Using PET-OMat-S in UPET, I looked for the biaxial strain in the (100) plane that brings the density of K2Hg3Ge2S8 (C2) to 4.316 g/cm³, to within 0.004 g/cm³. I should say that runs are possible at -1, -0.5, 0, +0.5 and +1 % and at nothing in between.

The first setting tried was 0 %, and it gave 4.279 g/cm³.
Up to now the value is too low. It is known that stretching a crystal usually lowers its density. Following that, the search moves on to -1 %, where the result is 4.319 g/cm³.
That meets the target within the tolerance, so there was no need to go further. In all, the search used two runs.